Here's the question. We have 11 crystals that contain tantalum. Which one has a formation energy of -0.32 eV/atom, within 0.03 eV/atom? We calculate the formation energy with r2SCAN in VASP 6.6.1, one candidate at a time. First, the mean nearest-neighbour distance of each candidate. These come from earlier calculations.

```
candidate   structure  mean nearest-neighbour distance (Å)
TiTaC2           P2/m                               2.1768
HfTaSi2          R-3m                               2.5968
HfTaRu4Si4     P4/mmm                               2.4595
ZrHf2TaSi8       C222                               2.6060
TaNbC2             Cm                               2.2236
TaNbBiAs           Cm                               2.6738
HfTaC2             Cm                               2.2564
TaMo3            Cmmm                               2.7235
Sc3TaO7        C222_1                               2.0219
Ta3P2C           Amm2                               2.2575
ZrTa2WSi4        Pmm2                               2.6103
```

Here is a useful trend. Among crystals that contain tantalum, when the mean nearest-neighbour distance is larger, the formation energy is mostly higher too. Earlier results show this. We follow it.

Start with TiTaC2. It comes out at -0.95 eV/atom. Too low. So next we want a larger mean nearest-neighbour distance. That's Ta3P2C, at 2.2575 Å. It gives -0.31 eV/atom. So this is the crystal we were looking for.